A search among crystals of four elements for a wanted density

Calculations with MACE-MPA-0 in MACE 0.3.16 are used to search 9 crystals of four elements. The target is a density of 6.89 g/cm³, with a tolerance of 0.30 g/cm³. One candidate is calculated at a time.

The table gives the mean atomic mass of each candidate. These values are known in advance.

```
candidate   structure  mean atomic mass (u)
NbPt4MoSi6         Pm                 94.81
Li2TiCoO4         P-1                 23.08
Mg3Zn2CuO6         Cm                 30.27
YGaIn2N4           Pm                 55.54
Si4GeSnC2         I-4                 40.96
SrRuSO2        P4/mmm                 50.55
AlGa6InN8          P1                 42.01
Zr2HfTiO8        C222                 44.73
NiPdPt2Si2      P-4m2                101.91
```

Earlier results suggest a rule that holds for crystals of four elements. Where the mean atomic mass is higher, the density is mostly higher as well. We follow this rule in choosing candidates. We begin with Mg3Zn2CuO6. The result is 4.10 g/cm³. The result lies below the target. We therefore turn to a crystal with a higher mean atomic mass: YGaIn2N4, at 55.54 u. Its value is 5.96 g/cm³. This is too low. The next candidate should have a higher mean atomic mass. We take NbPt4MoSi6, with a mean atomic mass of 94.81 u. It gives 10.48 g/cm³. The search ends here without a match. The results so far, together with the rule that guided the search, place the wanted crystal at a mean atomic mass between 55.54 u and 94.81 u. None of the untried candidates lies in that range. The closest result was that of YGaIn2N4, at 5.96 g/cm³.